## Finding the pressure that gives HfN (rock salt) a chosen product of resistivity and mean free path

We want to find the pressure at which HfN (rock salt) has a product of resistivity and mean free path of 6.431 ×10⁻¹⁶ Ω m², within 0.010 ×10⁻¹⁶ Ω m². To find it, we use calculations with r2SCAN, carried out in the unnamed plane-wave code. Calculations are available only at the following settings: 0, 5, 10 and 20 GPa.

At 0 GPa, the first calculation gives 6.581 ×10⁻¹⁶ Ω m². Since the first run already sat at one end of the range of settings and its value was too high, the remaining candidates all lie on one side of it. Of these, 5 GPa comes next, and it gives 6.506 ×10⁻¹⁶ Ω m². A linear estimate from the last two runs puts the target at about 10.0 GPa. The nearest setting we can use is 10 GPa, and it gives 6.437 ×10⁻¹⁶ Ω m². This is within the tolerance of the target, so the search ends here.

The following table gathers every run from this section, in the order in which it was performed.

```
pressure (GPa)  resistivity × mean free path (×10⁻¹⁶ Ω m²)
0                                                    6.581
5                                                    6.506
10                                                   6.437
```